Among 11 point defects in crystals that contain nitrogen, a crystal with a defect formation energy of 3.43 eV ± 0.20 eV is sought. Candidates are calculated one after another using the unnamed plane-wave code at the PBE level. For each candidate, the outward shift of the neighbours has been obtained in earlier calculations. These values are listed here.

| candidate | crystal structure | defect | mean outward shift of neighbours (Å) |
|---|---|---|---|
| Al2InN3 | Cmc2_1 | N vacancy (3-fold site), cell of 47 atoms | 0.11 |
| NbMoN2 | P3m1 | Mo vacancy (site 2 of 2), cell of 31 atoms | 0.03 |
| GaIn2B3P3N3 | P31m | Ga-on-In antisite, cell of 36 atoms | -0.13 |
| Al2PN | P3m1 | N vacancy, cell of 35 atoms | 0.07 |
| ZrTi2N3 | I4/mmm | Zr vacancy, cell of 29 atoms | 0.07 |
| GaAlN2 | Cm | Ga-on-Al antisite (site 3 of 3), cell of 48 atoms | 0.05 |
| TiTaN2 | P-3m1 | Ti-on-Ta antisite, cell of 36 atoms | -0.03 |
| ScAl3N4 | Pm-3m | N vacancy (next to 6 Al), cell of 31 atoms | 0.07 |
| TiNb3N4 | P-6m2 | N vacancy (next to 3 Nb and 3 Ti), cell of 31 atoms | 0.05 |
| Al2Ga3In3N8 | Cm | In vacancy (site 3 of 3), cell of 31 atoms | 0.11 |
| In2PN | P-4m2 | In vacancy, cell of 31 atoms | -0.17 |

Earlier results for point defects in crystals that contain nitrogen show that those with a larger outward shift of the neighbours mostly have a higher defect formation energy. This is used to guide the choice of candidates.

The Ga-on-In antisite in GaIn2B3P3N3 was calculated first and yielded -0.94 eV. As the last result is too low, the Ga-on-Al antisite in GaAlN2, with a larger outward shift of the neighbours (0.05 Å), was calculated next and gave 1.86 eV. Being below the target, the result points to a larger outward shift of the neighbours. For the In vacancy in Al2Ga3In3N8 (outward shift of the neighbours 0.11 Å), the calculation gave 5.33 eV. As the last result is too high, the N vacancy in Al2PN, with a smaller outward shift of the neighbours (0.07 Å), was calculated next and gave 3.38 eV. With this result inside the tolerance, the search among the crystals was concluded after four runs.